We search 14 films that contain phosphorus for a minimum direct gap of 1.371 eV, within 0.050 eV, calculating one candidate at a time with r2SCAN in the unnamed code. The table lists the mean nearest-neighbour distance of every candidate, taken from earlier calculations.

```
candidate             crystal structure    film  mean nearest-neighbour distance (Å)
ScPO4(100)                          I-4  11.4 Å                                1.592
Al3In3Sb2AsP3(10-10)               P31m  18.9 Å                                2.499
Ga3As2P(100)                       Imm2   7.9 Å                                2.369
Sr2Au2AsP(11-20)                  P-6m2  11.0 Å                                2.697
GaIn2AsP2(010)                       Cc  12.3 Å                                2.434
CdSiP2(110)                       I-42d  18.0 Å                                2.313
Ga2In3As3P2(11-20)                  R3m   8.2 Å                                2.467
CsCd4P3(11-20)                     R-3m   8.7 Å                                2.692
Al2In2P3N(11-20)                   P3m1   7.7 Å                                2.249
AlGaPN(11-20)                       R3m   6.9 Å                                1.919
K4ZnP2(11-20)                      R-3m   5.7 Å                                2.726
Al2GaAsP2(010)                     Imm2   7.8 Å                                2.352
Ba2Sr2P2O(100)                   I4/mmm   4.8 Å                                2.777
AlGa4As3P2(100)                   I-4m2   5.9 Å                                2.386
```

Among films that contain phosphorus, a larger mean nearest-neighbour distance has mostly gone with a smaller minimum direct gap in earlier results, and the search uses this.

First comes Ga3As2P(100), whose minimum direct gap is 1.566 eV. The last value is too high. A larger mean nearest-neighbour distance points to Ga2In3As3P2(11-20), at 2.467 Å, which gives 1.503 eV. The last two results, joined by a straight line, reach the target at a mean nearest-neighbour distance of about 2.672 Å. Next comes CsCd4P3(11-20), the closest left at 2.692 Å, which gives 0.871 eV. Based on a straight line through the last two values, the target lies at a mean nearest-neighbour distance of approximately 2.514 Å. The closest candidate not yet calculated is Al3In3Sb2AsP3(10-10), at 2.499 Å, and its result is 1.114 eV. No crystal meeting the condition was found in four runs. Taken together with the guiding rule, the results narrow the wanted mean nearest-neighbour distance to the interval between 2.467 Å and 2.499 Å. The untried candidates all lie outside it, so the search ends. The closest value obtained was 1.503 eV, for Ga2In3As3P2(11-20).